The aim is to find the share of Ba replaced by Sr at which BaSi2 (P4_332) has a lattice parameter a of 6.75 Å, within 0.01 Å. The lattice parameter a is calculated with PBE in the unnamed code. The available settings are restricted to 0, 25, 50, 75 and 100 %.

A first calculation at 75 % gives 6.61 Å.
The value is too low. With a single run the direction is unknown, so a second run follows at 25 %, giving 6.70 Å.
The last step moved the value in the right direction but not far enough. The next run goes further, to 0 %, and gives 6.75 Å.
This is within the tolerance of the target, and the search stops after three runs.